## Locating the strain along [100] under uniaxial stress at which MoO3 (P2_1/m) attains a given uniaxial stress

The aim was to find the strain along [100] under uniaxial stress for which MoO3 (P2_1/m) has a uniaxial stress of 3.155 GPa, to a tolerance of 0.400 GPa. Calculations were carried out with rev-vdW-DF2 in VASP. Runs are available at -3, -1.5, +1.5 and +3 % and at no other settings.

The search started at -3 %, where the value obtained was -5.454 GPa. The next setting, -1.5 %, was selected on physical grounds: the value so far was too low, and more stretching needs more tensile stress. This run gave -2.505 GPa. The last two results, joined by a straight line, point to about +1.4 %. A calculation at the nearest available setting, +1.5 %, gave 1.904 GPa. From a linear estimate through the last two runs, the target should be reached at roughly +2.4 %. At +3 %, the closest accessible setting, the value was 3.271 GPa. The result is within the tolerance, and no further runs were needed. In total the search took four runs.